The aim is to find the pressure at which the lattice parameter c of Hf3Nb3Al2C4 (P3m1) reaches 18.93 Å, within 0.01 Å. This is determined by calculations with r2SCAN in VASP. Calculations are available only at 0, 2, 4, 6 and 8 GPa.

The first run, at 0 GPa, gave 19.14 Å. Because pressure usually shortens the lattice parameters, a result that is too high indicates on which side the next setting lies. 4 GPa was therefore run, giving 18.99 Å. A straight line through the last two runs reaches the target at about 5.6 GPa. The nearest available setting, 6 GPa, gave 18.93 Å. The required value of 18.93 Å is reproduced within the tolerance. No further settings were tried.